We look for a crystal among 14 single layers whose electron affinity is 3.43 eV, within 0.10 eV. The electron affinity is calculated with HSE06@PBE, using GPAW, for one candidate after the other. The crystal structures were relaxed beforehand with r2SCAN+D3(BJ), a different method from the one used for these calculations. From earlier calculations, the candidates have the following values of band gap.

```
candidate	band gap (eV)
AuBr	2.92
In2Se3	1.97
AsPTe3	0.75
CdCl2	5.33
CdPbTe2	1.64
SiS2	2.79
PtSnS4	2.06
MgCdH4O4	4.17
CdBr2	4.42
Sb2S2O	2.74
Mg4I5Br3	4.72
AgNO2	2.58
AgSbP2Se6	2.28
Zr3Se2S4	1.92
```

We can narrow the search with a trend seen in earlier results for single layers: those with a larger band gap mostly have a smaller electron affinity.

1. A first calculation for AuBr gives 2.89 eV.
2. Since the result is below the target, we look for a smaller band gap. AgSbP2Se6, at 2.28 eV, gives 3.68 eV.
3. Drawing a straight line through the previous two points, the target should be near a band gap of 2.48 eV. The nearest remaining candidate is AgNO2, at 2.58 eV, which gives 4.71 eV.
4. Against the rule of thumb, AgNO2 took us further from the target. The band gap is clearly not the only factor, so the search continues. Since the result is above the target, we look for a larger band gap. SiS2, at 2.79 eV, gives 3.46 eV.

With a result this close to 3.43 eV, this crystal is the answer, found after four runs.